## A target minimum direct gap among crystals of space group I-4m2

For 9 crystals of space group I-4m2, the question is which one has a minimum direct gap of 3.342 eV, give or take 0.100 eV. The minimum direct gap of each candidate is calculated in turn with r2SCAN+rVV10 in VASP.

Below, each candidate is shown with its mean atomic mass, which is available in advance.

```
candidate  mean atomic mass (u)
Ga3SbP2                      65
Ga3As2P                      65
Al3As2P                      44
ZrTiGe2O8                    34
Si2CO2                       20
ZrHfO4                       56
Cd5Te3Se2                   110
In3As2P                      88
Ga3SbAs2                     80
```

Earlier results for crystals of space group I-4m2 show that those with a higher mean atomic mass mostly have a smaller minimum direct gap. This guides the choice of candidates.

The first candidate is Al3As2P, and its minimum direct gap comes out as 2.131 eV.

Since the value is below the target, a candidate with a lower mean atomic mass is chosen: Si2CO2, at 20 u. Its result is 3.278 eV.

With this result, the search has found its crystal.